The question is which of 10 films that contain niobium has an ionisation energy of 6.905 eV, within 0.100 eV. The ionisation energy is calculated with PBEsol in the unnamed plane-wave code, one candidate at a time. The table below lists the candidates together with their mean nearest-neighbour distance, taken from earlier calculations.

```
candidate         crystal structure    film  mean nearest-neighbour distance (Å)
Li2NbBiO6(11-20)                R-3   5.2 Å                                 1.94
NbVO5(010)                       Cm   3.7 Å                                 1.74
MgNb2S4(100)                   Pnnm   5.7 Å                                 2.43
NbGaO4(010)                    Cmmm   6.7 Å                                 1.92
GdNbO4(101)                  I4_1/a   9.4 Å                                 1.94
LaNbO4(101)                  I4_1/a   4.9 Å                                 1.92
NbAlO4(010)                    Pnc2   4.6 Å                                 1.76
MgTaNbO6(001)               P-42_1m   9.2 Å                                 1.88
Ba2YNbO6(110)                 Fm-3m   6.0 Å                                 2.10
Li2TaNbO6(11-20)                R-3  10.3 Å                                 1.89
```

For films that contain niobium, earlier calculations indicate that the ionisation energy is mostly lower where the mean nearest-neighbour distance is larger. The search made use of this.

A calculation for GdNbO4(101), the first candidate, yields 5.409 eV.

As the value is below the target, NbVO5(010) is chosen next for its smaller mean nearest-neighbour distance of 1.74 Å, and it gives 6.842 eV.

This crystal is therefore the one that was sought, and the search ended there.